Among 11 crystals that contain tin, I looked for one with a minimum direct gap of 1.2 eV (within 0.1 eV), calculating candidates one by one with AM05 in VASP 6.6.1.

For each candidate, the volume per atom from earlier calculations is as follows.

```
candidate          structure  volume per atom (Å³)
SnO2                    Pbcn                  12.0
Si10GeSn                  Cm                  21.3
TiSnPb2S6               Amm2                  28.3
SrTi2SnO6             P4/mmm                  11.9
ThPdSn          half-Heusler                  25.2
SnPb3Te4                C2/m                  33.1
HfSn3O8                P-4m2                  11.3
SnPb2SeS2                 Cm                  26.0
BaSnO3      cubic perovskite                  14.2
BaZrTiSnO6              P4mm                  13.9
Sr2HfSnO6               C2/m                  13.4
```

Earlier results for crystals that contain tin show that those with a larger volume per atom mostly have a smaller minimum direct gap, and this is used to guide the choice of candidates.

The calculation for SnPb3Te4, the first candidate, gives 0.5 eV. Too low, so SnPb2SeS2 was next, as its volume per atom of 26.0 Å³ is smaller. The result was 0.2 eV. For SnPb2SeS2, the outcome departed from the target instead of approaching it, indicating that the volume per atom is only a rough guide. Since the result is below the target, I chose a crystal with a smaller volume per atom, namely Si10GeSn (21.3 Å³), which gave 0.8 eV. The value is too low. Moving to a smaller volume per atom, the next candidate was BaSnO3, with 14.2 Å³, and it gave 1.2 eV. This crystal is accordingly the one that was being looked for, and no further candidates need to be examined.